The task is to find the share of Ba replaced by Sr at which BaS (rock salt) has a transverse speed of sound of 2.523 km/s, to within 0.030 km/s. Calculations with PBEsol, performed in VASP, provide the answer. Only the settings 0, 25, 75 and 100 % can be used in the calculations.

The first run, at 0 %, gives 2.421 km/s. An extreme setting was tried first. Its result falls short of the target, which leaves settings on one side only. Next: 75 %, with 2.848 km/s. According to a straight line through the last two points, the target lies at roughly 18 %. At 25 %, the nearest available setting, the value is 2.542 km/s. This result lies within the tolerance of the target, and the search ends here.